Goal: find the biaxial strain in the (0001) plane at which the minimum direct gap of Li3N (P6/mmm) reaches 2.189 eV, within 0.006 eV. Calculated with HSE06 in the unnamed plane-wave code. Structures were relaxed beforehand with a different method, r2SCAN. Settings are limited to -2, -1, 0, +1 and +2 %. Other values cannot be run.

Initial setting +1 %. Got 2.201 eV.

Value too high so far. Direction unknown, so tried +2 %. Got 2.173 eV. No setting meets the target. The target of 2.189 eV lies between the results for +1 % and +2 %. Neither result is within the tolerance. The closest is +1 %, with 2.201 eV. A straight line between the two results reaches 2.189 eV at about +1.4 %.